This search goes through 11 crystals that contain copper to find one whose bulk modulus is 121 GPa, within 2 GPa. Candidates are run one at a time with EAM in LAMMPS.

The following table gives the volume per atom for each candidate, as obtained in earlier calculations.

```json
[
  {"candidate": "Cu5AgPt2", "structure": "Cmmm", "volume per atom (Å³)": 12.73},
  {"candidate": "NiCu2Pt", "structure": "I4/mmm", "volume per atom (Å³)": 11.71},
  {"candidate": "NiCu2Ag", "structure": "P2/m", "volume per atom (Å³)": 13.34},
  {"candidate": "Cu6AuPt", "structure": "Fm-3m", "volume per atom (Å³)": 12.38},
  {"candidate": "NiCu6Pt", "structure": "P-6m2", "volume per atom (Å³)": 11.66},
  {"candidate": "AlCuAg2", "structure": "C2/c", "volume per atom (Å³)": 15.79},
  {"candidate": "NiCu2Pt", "structure": "P4/mmm", "volume per atom (Å³)": 11.69},
  {"candidate": "Co2Cu", "structure": "I4/mmm", "volume per atom (Å³)": 11.36},
  {"candidate": "Co3Cu", "structure": "C2/m", "volume per atom (Å³)": 11.30},
  {"candidate": "Fe2CoCu", "structure": "Cmmm", "volume per atom (Å³)": 11.69},
  {"candidate": "Al3Cu4", "structure": "C2/m", "volume per atom (Å³)": 12.81}
]
```

Earlier results for crystals that contain copper show that those with a larger volume per atom mostly have a lower bulk modulus. This guides which candidate to try next.

We start with Fe2CoCu, which gives 131 GPa. The target lies below this result, so the search continues with Cu6AuPt, which has a larger volume per atom of 12.38 Å³. It yields 121 GPa. This crystal therefore meets the target of 121 GPa, and the search is complete after two runs.